Selecting from films with (11-20) faces that contain antimony by ionisation energy

Using PBE in VASP, we calculate the ionisation energy of 11 films with (11-20) faces that contain antimony one at a time until one comes to 5.02 eV, within 0.02 eV.

Earlier calculations give the following values of band gap for the candidates.

| candidate | crystal structure | film | band gap (eV) |
|---|---|---|---|
| Ga5SbAs2P2(11-20) | R3m | 8.1 Å | 1.00 |
| Ga3Sb2As(11-20) | P3m1 | 4.3 Å | 1.08 |
| AlIn4Sb3As2(11-20) | R3m | 6.8 Å | 0.35 |
| Al3In2Sb4As(11-20) | R3m | 4.4 Å | 1.38 |
| Al2GaSb3(11-20) | P3m1 | 4.4 Å | 1.29 |
| Al4GaSb5(11-20) | R3m | 4.4 Å | 1.37 |
| InAlSb2(11-20) | R3m | 6.8 Å | 0.19 |
| K2Pb2SbP(11-20) | P3m1 | 8.9 Å | 0.40 |
| GaInSbP(11-20) | P3m1 | 6.4 Å | 0.34 |
| Ga4SbAsP2(11-20) | R3m | 4.1 Å | 1.57 |
| Ga2SbP(11-20) | R3m | 4.1 Å | 1.44 |

Among films with (11-20) faces that contain antimony, a larger band gap has mostly gone together with a higher ionisation energy in earlier results, and we use this to choose. We calculate AlIn4Sb3As2(11-20) first and obtain 4.78 eV. The value is below the target, so we turn to a crystal with a larger band gap. For K2Pb2SbP(11-20), at 0.40 eV, the result is 3.56 eV. The result for K2Pb2SbP(11-20) runs against the guide and away from the target, which shows that the band gap alone does not settle the matter. The search continues. To bring the value up, we pick Ga4SbAsP2(11-20), whose band gap of 1.57 eV is larger. This yields 5.29 eV. The linear estimate from the last two results places the target near a band gap of 1.39 eV. The closest remaining candidate is Al3In2Sb4As(11-20), at 1.38 eV, which yields 5.10 eV. A straight line through the last two results puts the target at a band gap of about 1.30 eV. Of the candidates left, Al2GaSb3(11-20) comes nearest (1.29 eV), and it gives 5.02 eV. Since the result lies within the tolerance, this is the crystal sought and no further candidates need checking.